Among 11 crystals that contain zinc, I searched for one with a band gap within 0.100 eV of 3.904 eV, calculating the candidates one at a time with PBE0 in the unnamed code. Before the calculations, the crystal structures had been relaxed with PBE. Below, each candidate is listed with its known mean atomic mass.

| candidate | structure | mean atomic mass (u) |
|---|---|---|
| MgZnO2 | Pmn2_1 | 30 |
| NbVZnCdO7 | P1 | 39 |
| ZnSi2SnO7 | C2 | 32 |
| ZnInTlO4 | R3m | 64 |
| ScZnTlO4 | R3m | 54 |
| Mg3ZnO4 | P4/mmm | 25 |
| MgZn4S5 | R3m | 45 |
| Mg3ZnO4 | Pm-3m | 25 |
| Zn3Cd2PbSe6 | Cm | 92 |
| ZnS | P6_3mc | 49 |
| Mg2ZnO3 | P-3m1 | 27 |

For crystals that contain zinc, earlier results indicate that a higher mean atomic mass mostly goes with a smaller value of band gap, and I chose the candidates with this in mind.

My first calculation was for MgZnO2. The result is 4.175 eV.

Too high, so I looked for a higher mean atomic mass and took ZnSi2SnO7 (32 u). The result is 5.528 eV.

The rule of thumb failed for ZnSi2SnO7, whose result moved away from the target. The mean atomic mass is not the only factor, so I went on with the search. Since the result is too high, the next candidate has a higher mean atomic mass. I chose ZnInTlO4 (64 u), which gives 1.836 eV.

A straight line through the last two results puts the target at a mean atomic mass of about 46 u. Of the remaining candidates, MgZn4S5 comes nearest, at 45 u. It gives 4.031 eV.

The linear estimate from the last two results is a mean atomic mass of about 46 u. Among the remaining crystals, ZnS with 49 u is nearest, and its result is 3.923 eV.

This crystal meets the target of 3.904 eV, and I ended the search here.